Calculations with PET-OMat-S in UPET 0.3.1 were used to establish at which biaxial strain in the (001) plane the in-plane stress of TiNb3CN3 (P4/mmm) comes to -15.04 GPa, with a tolerance of 1.00 GPa. Of all conceivable settings, runs are possible only at -2, -1, +1 and +2 %.

The first run, at +1 %, gave 5.86 GPa.

Because more stretching needs more tensile stress, a result that is too high indicates on which side the next setting lies. -2 % was therefore run, giving -14.90 GPa.

This is within the tolerance of the target, and the search was ended after two runs.